### Screening crystals of space group F-43m for a target density of states near the Fermi level

The task is to find, among 8 crystals of space group F-43m, one whose density of states near the Fermi level is 0.4 states/eV per atom, within 0.1 states/eV per atom. I calculate candidates one by one with LDA in VASP 6.6.1. The structures come from an earlier relaxation with PBE, not with the method used here. The table below lists the mean atomic mass of each candidate, which is already known.

| candidate | mean atomic mass (u) |
|---|---|
| TiNbCo4 | 62.8 |
| NiCuAgSn | 87.2 |
| MnCoNi2 | 57.8 |
| CoNi2Pd | 70.7 |
| CoNi2Mo | 68.1 |
| CoNi2Cu | 60.0 |
| Na2CdPb | 91.4 |
| CoNi2Ru | 69.3 |

For crystals of space group F-43m, earlier results show the density of states near the Fermi level mostly falling as the mean atomic mass rises. I use this to pick the next candidate.

For TiNbCo4, the first candidate, the density of states near the Fermi level comes out at 1.6 states/eV per atom. That is too high, so I take a crystal with a higher mean atomic mass next: NiCuAgSn, whose mean atomic mass is 87.2 u. It gives 0.4 states/eV per atom. This lies within the tolerance, so the search ends with this crystal after two runs.